Out of 11 crystals of space group P4/mmm, we look for one with a volume per atom of 14.10 Å³, within 0.60 Å³, and compute the volume per atom one candidate at a time with PBE in the unnamed plane-wave code. The table gives the mean atomic mass of each candidate, which we know from the start:

| candidate | mean atomic mass (u) |
|---|---|
| AlIn2N3 | 50 |
| Ta5W | 181 |
| NbSi | 60 |
| TiB2N3 | 19 |
| Nb3C5 | 42 |
| NaHf | 101 |
| CdHgS2 | 94 |
| Ru2Si2N | 54 |
| CsNiSn | 103 |
| ZrTi3C4 | 35 |
| RbReB2 | 73 |

Among crystals of space group P4/mmm, a higher mean atomic mass mostly goes with a larger volume per atom, judging by earlier results. That guides our choice here.

First up is ZrTi3C4. It comes out at 10.98 Å³.

Too low. We move to a higher mean atomic mass and take Ru2Si2N, whose mean atomic mass is 54 u. It gives 13.92 Å³.

This crystal meets 14.10 Å³, and we need to look no further.